Finding the strain along [1-100] under uniaxial stress that gives Al2SbAs (P3m1) a chosen density

We want the strain along [1-100] under uniaxial stress that brings the density of Al2SbAs (P3m1) to 3.853 g/cm³. A deviation of up to 0.005 g/cm³ is accepted. The runs use PET-OMat-S, in UPET 0.3.1. Only a fixed set of settings is allowed: 0, +1.5, +3 and +4.5 %.

Run one, at 0 %, returns 3.885 g/cm³.
So far the value is too high. Since stretching a crystal usually lowers its density, the search moves to +1.5 %. The result is 3.854 g/cm³.
The target is met, so the search finishes.